Which share of Ti replaced by V brings the lattice parameter c of TiO2 (I4_1/amd) to 9.562 Å, within 0.020 Å? PBEsol calculations in VASP give the answer. The only available settings are 0, 25, 50, 75 and 100 %.

Starting at 50 % gives 9.375 Å.
This is below the target. With a single run the direction is unclear, so 25 % is tried next: 9.463 Å.
The last step moved toward the target but fell short, so the next run is at 0 %, further on. It gives 9.563 Å.
The target, 9.562 Å, is reached within tolerance, so the search ends here after three runs.

The runs described above are listed below in the order they were made.

| share replaced (%) | c (Å) |
|---|---|
| 50 | 9.375 |
| 25 | 9.463 |
| 0 | 9.563 |